To establish the share of As replaced by Sb that gives CdSiAs2 (I-42d) a density of 5.11 g/cm³ (tolerance 0.01 g/cm³), a series of r2SCAN calculations was performed with VASP. Runs are available at 0, 25, 50, 75 and 100 % and at no other settings.

We began at 0 %, which yielded 5.03 g/cm³. An extreme setting was used for the first run, and its value fell short of the target. The remaining candidates therefore all lay to one side of it. Moving to 25 % gave 5.11 g/cm³. With this value inside the tolerance, the search was concluded.